## Screening crystals of space group R3c by band gap

Here the task is to find, among 12 crystals of space group R3c, a crystal with a band gap of 4.955 eV, within 0.200 eV. The band gap is calculated in GPAW 26.7.0 with LDA, candidate by candidate. Relaxation of the crystal structures had been done with PBE before the present calculations. The search can draw on the mean atomic mass of each candidate, already known and given in the table below.

```
candidate,mean atomic mass (u)
MgHfO3,50
LiNbO3,30
MgTiO3,24
ScInO3,42
AlGaO3,29
MgPbO3,56
AlBiO3,57
LiTaO3,47
ZnSnO3,46
AlInO3,38
MgSiO3,20
AlInSe3,76
```

Earlier results for crystals of space group R3c show that those with a higher mean atomic mass mostly have a smaller band gap. This relation guides the choice among the candidates. The calculation for the first candidate, AlInSe3, yields 0.000 eV. Too low a result calls for a lower mean atomic mass. The choice falls on MgTiO3, whose mean atomic mass is 24 u, and it gives 3.368 eV. To raise the value, a crystal with a lower mean atomic mass is needed. MgSiO3, with 20 u, gives 5.040 eV. The result agrees with 4.955 eV within the tolerance, which identifies this crystal as the one sought.